## Screening crystals of space group R-3m that contain oxygen for a target volume per atom

Among 13 crystals of space group R-3m that contain oxygen, which one has a volume per atom of 13.94 Å³, to within 0.20 Å³? Candidates are calculated one after the other with PBE+U in VASP. Each candidate is listed below together with its mean atomic mass, which is already known.

\begin{tabular}{lr}
\hline
candidate & mean atomic mass (u) \\
\hline
K2MnSe2O6 & 35.19 \\
TaCr3Tl2O8 & 62.41 \\
Cr3Co2NiO8 & 32.90 \\
Li4Ni3SbO8 & 28.35 \\
SrCr3NiO8 & 33.10 \\
Na2NbNi3O8 & 31.64 \\
Ba4MnRe2O12 & 61.51 \\
Ba2CaV2O8 & 41.89 \\
SrCa2V2O8 & 30.59 \\
Ca2MnMoO6 & 32.70 \\
FeCo3Cu3O8 & 36.75 \\
Nb4Co3O12F2 & 37.07 \\
Mn5SbO8 & 37.46 \\
\hline
\end{tabular}

Among crystals of space group R-3m that contain oxygen, a higher mean atomic mass has mostly been found together with a larger volume per atom in earlier results, and the search is directed accordingly. Cr3Co2NiO8 is taken as the first candidate. The calculated volume per atom is 10.64 Å³. This is too low, so a crystal with a higher mean atomic mass is chosen next: Ba4MnRe2O12, with a mean atomic mass of 61.51 u. It gives 14.44 Å³. The target has been exceeded, which calls for a lower mean atomic mass. The next candidate is Ba2CaV2O8, with 41.89 u, and the result is 15.63 Å³. For Ba2CaV2O8, the value departs from the target rather than approaching it. This indicates that other factors besides the mean atomic mass play a role. The search goes on. As the result is too high, a candidate with a lower mean atomic mass is taken next. For SrCr3NiO8 (33.10 u), the calculation gives 13.90 Å³. This crystal is therefore the one sought, and the search ends after four runs.